The question here is at which biaxial strain in the (0001) plane the density of MnTe (NiAs type) reaches 8.92 g/cm³, within 0.02 g/cm³, and calculations with LDA in VASP 6.6.1 are used to answer it. Runs are possible at no settings other than -1.2, 0, +1.2 and +2.4 %, so the question can be answered only to within the spacing of this set.

The search opens with a run at 0 %, which gives 8.78 g/cm³. It is known that stretching a crystal usually lowers its density. With the current value too low, this fixes the side on which the search must continue, and the run with −1.2 % returned 8.91 g/cm³. With this value inside the tolerance, the search comes to an end.